Candidates: 9 crystals that contain tellurium. Target maximum zone-centre phonon frequency without LO shift: 245.28 cm⁻¹, within 8.00 cm⁻¹. Method: PET-OMAD-S+D3(BJ) in UPET, one candidate at a time. The mean atomic mass of all candidates is already at hand:

| candidate | structure | mean atomic mass (u) |
|---|---|---|
| In2CuAuTe2Se2 | C2 | 113 |
| Zn4PbTe5 | R3m | 111 |
| BiSbTeSe2 | C2/m | 123 |
| Zn4CdTe2Se3 | R3m | 87 |
| Be2TeS | P-4m2 | 44 |
| Mg5TeS4 | R3m | 38 |
| Mg5Te2Se2S | Imm2 | 57 |
| NaPTeSe | P3m1 | 65 |
| Sb2Te2S | R3m | 106 |

Earlier results cover crystals that contain tellurium. In these, the maximum zone-centre phonon frequency without LO shift is mostly lower where the mean atomic mass is higher. The search uses this as a guide.

The search starts with Sb2Te2S. The result is 211.53 cm⁻¹. This undershoots. The search turns to Zn4CdTe2Se3, whose mean atomic mass is lower at 87 u. The result is 240.89 cm⁻¹. This is the crystal sought. The search ends.